**A target longitudinal speed of sound among crystals of three elements**

A longitudinal speed of sound of 7.2 km/s, within 0.1 km/s, is the target for a search among 9 crystals of three elements. Each candidate is calculated in turn with optB86b-vdW in VASP.

Known values of mean atomic mass for all candidates are given in the following table.

| candidate | structure | mean atomic mass (u) |
|---|---|---|
| Ru3GaC | Pm-3m | 77.0 |
| Al4PN3 | P-43m | 22.6 |
| Sc2InN3 | P-3m1 | 41.1 |
| Al2RhOs | Heusler | 86.8 |
| AlRu2Si | P4/mmm | 64.3 |
| MgZnO2 | P3m1 | 30.4 |
| ScAlN2 | P-4m2 | 25.0 |
| Sc3AlN4 | P-43m | 27.2 |
| In4PN3 | P-43m | 66.5 |

The choice is guided by earlier results for crystals of three elements, in which a higher mean atomic mass mostly came with a lower longitudinal speed of sound.

For MgZnO2, the first candidate, a longitudinal speed of sound of 6.7 km/s is obtained. With the result too low, ScAlN2 is calculated next, as its mean atomic mass of 25.0 u is lower. The value obtained is 8.6 km/s. A linear estimate from the last two results places the target at a mean atomic mass near 29.0 u. The closest remaining candidate is Sc3AlN4, at 27.2 u, which yields 8.1 km/s. For the target of 7.2 km/s, the mean atomic mass of the wanted crystal is placed between 27.2 u and 30.4 u by the results so far and the search rule. No remaining candidate was found in this range. Of the three runs made, the closest result was given by MgZnO2, at 6.7 km/s.